Search over biaxial strain in the (0001) plane for a chosen Fermi velocity of HfMoCN (P3m1)

At which biaxial strain in the (0001) plane does the Fermi velocity of HfMoCN (P3m1) come to 3.892 ×10⁵ m/s, within 0.009 ×10⁵ m/s? This was answered with PBEsol calculations in VASP. Runs were possible only at -1.5, 0, +1.5 and +3 %.

A first calculation at 0 % returned 3.973 ×10⁵ m/s. Since the result was too high and the direction was not yet known, a run at -1.5 % was added. It returned 4.025 ×10⁵ m/s. A straight line through the two latest runs gave about +2.3 % for the target, so the next run was at +3 %, the closest available. It gave 3.836 ×10⁵ m/s. From a straight line through the last two points, the target lay at about +1.7 %. A run at the nearest available setting, +1.5 %, returned 3.886 ×10⁵ m/s. This was close enough to 3.892 ×10⁵ m/s to end the search. In total it took four runs.